Target: a transverse strain of −0.352 % for AlIn2SbAs2 (Imm2), within 0.070 %. The strain along [001] under uniaxial stress is varied, and each run is calculated with PBE+D3 in GPAW 26.7.0. Calculations are available only at -2, -1, +1 and +2 %.

A first run at −2 % gives 0.699 %. Because a crystal that is stretched in one direction usually shrinks across it, a value that is too high points to the next setting, +1 %. It gives −0.333 %. The result meets the target of −0.352 % within tolerance, so the search stops here, after two runs.